For Mg2Pb (antifluorite), the aim is a density of 5.05 g/cm³, within 0.01 g/cm³, by adjusting the biaxial strain in the (001) plane. Each run is calculated with PBE in VASP 6.6.1. Runs could be performed at -1.5, -0.75, 0, +0.75 and +1.5 % and at no other settings.

At 0 %, the first run yields 5.14 g/cm³.

The value so far is too high. Since stretching a crystal usually lowers its density, the next setting is +0.75 %, which gives 5.09 g/cm³.

A straight line through the last two runs reaches the target at about +1.35 %. The nearest available setting, +1.5 %, gives 5.05 g/cm³.

This falls within the tolerance, which concludes the search.

Each run described above appears in the table below, in the order carried out.

| strain (%) | density (g/cm³) |
|---|---|
| 0 | 5.14 |
| 0.75 | 5.09 |
| 1.5 | 5.05 |